### Pressure required for a target density in Si3GeC2 (Cmc2_1)

Calculations with PBEsol in VASP were used to find the pressure at which the density of Si3GeC2 (Cmc2_1) came to 3.96 g/cm³, to within 0.02 g/cm³. Runs were available for 0, 4, 8 and 16 GPa, and only for these.

The search began at 0 GPa, which gave 3.84 g/cm³. The value so far was too low. Because pressure raises the density, the next run used 4 GPa, which gave 3.95 g/cm³. The search ended here, since the result was within the tolerance.